From 12 crystals that contain hafnium, a crystal is to be identified whose band gap is 3.195 eV, within 0.200 eV. The band gap is obtained one candidate at a time from PBE calculations in SIESTA. Prior to the calculations, each crystal structure had been relaxed with PBEsol.

The candidates are listed below together with their known mean atomic mass.

```
candidate,mean atomic mass (u)
HfWO4 (Cmmm),71.05
HfSi3C4 (P3m1),38.85
Sr2ZrHfO6 (P4/mcc),54.09
CaHf2PbO6 (P4/mmm),70.03
HfTa2SiC2 (P-3m1),98.75
ZrHf3S8 (P-42m),73.60
Zr3HfO8 (I-42m),48.35
KHf2BiO6 (I-42m),70.11
HfGeO4 (I4_1/a),52.52
Hf2Ti3N5 (Immm),57.06
HfTa2Si6 (C222),78.77
Hf3MoN4 (Cmmm),85.93
```

Among crystals that contain hafnium, the band gap has in earlier results mostly fallen as the mean atomic mass rises, and the search is guided accordingly.

Starting with HfTa2SiC2, the calculated band gap is 0.000 eV. As the value falls short of the target, the next candidate should have a lower mean atomic mass. This is CaHf2PbO6, at 70.03 u, which gives 3.277 eV. This crystal is therefore the one sought, and the search ends.